Selecting from crystals of space group C2/m by formation energy

To find a formation energy of −3.1618 eV/atom within 0.1000 eV/atom among 15 crystals of space group C2/m, candidates are calculated one at a time with LDA in VASP.

From earlier calculations, the candidates have the following mean nearest-neighbour distances.

| candidate | mean nearest-neighbour distance (Å) |
|---|---|
| GeSnSeS3 | 2.4588 |
| CoGeTe2 | 2.6485 |
| Al5Ga2 | 2.7770 |
| Li2TaNbO6 | 1.9675 |
| VCd2AsO7 | 1.7895 |
| CsYAl8 | 2.7376 |
| KYAl8 | 2.7000 |
| Si5C | 2.0630 |
| Co3PdPt2O6 | 1.8952 |
| NaLi5Cl6 | 2.4930 |
| Ta6AlSiB4 | 2.3013 |
| RbYAl8 | 2.7165 |
| Hf4ZnPt | 2.8191 |
| Mg2Al5 | 2.8208 |
| MgSiO3 | 1.6943 |

Previous results for crystals of space group C2/m link a larger mean nearest-neighbour distance mostly to a higher formation energy, and the choice is based on this. Ta6AlSiB4 comes first and gives −0.4581 eV/atom. Being too high, the result calls for a smaller mean nearest-neighbour distance. MgSiO3, with 1.6943 Å, gives −3.1825 eV/atom. It is thus the crystal sought, identified after two runs.